**Choosing biaxial strain in its plane to set the band gap of MoSeS (single layer)**

The aim is to find the biaxial strain in its plane at which MoSeS (single layer) has a band gap of 1.41 eV, to within 0.05 eV. I use GFN1-xTB in tblite 0.8.0. Available settings: -3, -1.5, 0, +1.5 and +3 %. Calculations at other settings are not possible.

Run one, at 0 %: 1.27 eV. Too low so far. I probe -3 % to see which way the value moves, and obtain 1.75 eV. From a straight line through the last two points, the target lies at roughly -0.9 %. I use -1.5 % and get 1.53 eV. The search ends without a match. Results for -1.5 % and 0 %, adjacent settings, fall on either side of 1.41 eV, and both are outside the tolerance. -1.5 % comes closest at 1.53 eV. Interpolating linearly between them, I estimate the target setting at about -0.8 %.

Below are the runs described above, listed from first to last.

| strain (%) | band gap (eV) |
|---|---|
| 0 | 1.27 |
| -3 | 1.75 |
| -1.5 | 1.53 |